Target: a density of 5.725 g/cm³ (tolerance 0.009 g/cm³) for LaYAl2O6 (R32), adjusted through the biaxial strain in the (0001) plane. Method: PBE, VASP. Calculations are available only at -1, -0.5, 0, +0.5 and +1 %.

The first run, at 0 %, gives 5.813 g/cm³. It is known that stretching a crystal usually lowers its density. As the value so far is too high, the next run used +1 % and yielded 5.725 g/cm³. This meets the target within the tolerance, so the search terminates.